Which biaxial strain in its plane gives the wanted minimum direct gap for AgBiP2Se6 (single layer)

I looked for the biaxial strain in its plane at which AgBiP2Se6 (single layer) has a minimum direct gap of 1.46 eV, within 0.01 eV. The runs used PW91 in VASP. All crystal structures come from an earlier relaxation with PBE. The calculations can only be done at -3, -1.5, 0, +1.5 and +3 %, so those are the values to pick from.

I began with a run at 0 %. It came out at 1.54 eV.

That was above the target, and one run can't show the direction. A second run at -3 % gave 1.59 eV.

From the last two runs, a linear estimate gives roughly +4.8 %. So I ran +3 %, the nearest setting. That gave 1.46 eV.

This lies within the tolerance of the target. The search took three runs.